At what pressure does the density of KF (rock salt) come to 2.75 g/cm³, within 0.03 g/cm³? Calculations with r2SCAN in VASP will settle this. We should keep in mind that runs can only be made at the following settings: 0, 2.5, 5, 7.5 and 10 GPa.

Starting at 0 GPa, we find 2.57 g/cm³. The value so far is too low. Since pressure raises the density, the next setting should lie on the side this indicates, and so we take 2.5 GPa, which gives 2.73 g/cm³. This is within the tolerance, and the search is complete after two runs.